## Screening of crystals of three elements for a given band gap

This search looks for a band gap of 3.26 eV, within 0.20 eV, among 11 crystals of three elements. Each candidate is calculated in turn with LDA in PySCF. The geometries come from an earlier relaxation with PBEsol.

The following table gives the known mean atomic mass for all candidates.

\begin{tabular}{lrr}
\hline
candidate & structure & mean atomic mass (u) \\
\hline
AlBN2 & P3m1 & 16.45 \\
Mn3GaC & Pm-3m & 49.31 \\
Sn4SeS3 & Pm-3m & 81.25 \\
Si2GeN4 & P2\_1/m & 26.40 \\
LiPd2Bi & Heusler & 107.19 \\
Li2SiO3 & Cmc2\_1 & 14.99 \\
Sc2Ti2O7 & Fd-3m & 27.06 \\
Sr4SeO3 & Pm-3m & 59.68 \\
MoSiGe & I4mm & 65.55 \\
EuZnSb & P6\_3/mmc & 113.03 \\
HfSi5N8 & F-43m & 30.78 \\
\hline
\end{tabular}

Earlier results for crystals of three elements show that a higher mean atomic mass mostly goes with a smaller band gap. This trend guides the choice of candidates.

The first candidate is AlBN2. Its band gap comes out as 4.14 eV.

Since the value is above the target, we try HfSi5N8, with a higher mean atomic mass of 30.78 u. This gives 3.17 eV.

The search is complete after two runs, as this crystal meets the target within the tolerance.